Finding the strain along [001] under uniaxial stress that gives Ba2TaBiO6 (C2/m) a chosen volume per atom

For Ba2TaBiO6 (C2/m), the question is which strain along [001] under uniaxial stress brings the volume per atom to 15.84 Å³ within 0.01 Å³. Calculations with r2SCAN in VASP 6.6.1 were used to find out. Only a fixed set of settings was available for the calculations, namely -0.75, 0, +0.75 and +1.5 %, so the answer has to be one of these.

A first run was made at 0 %, and the result is 15.80 Å³. It is known that stretching a crystal usually gives it more volume. As the result up to this point was too low, this pointed towards +0.75 %, which gave 15.84 Å³. This is within the tolerance, so the search ended here.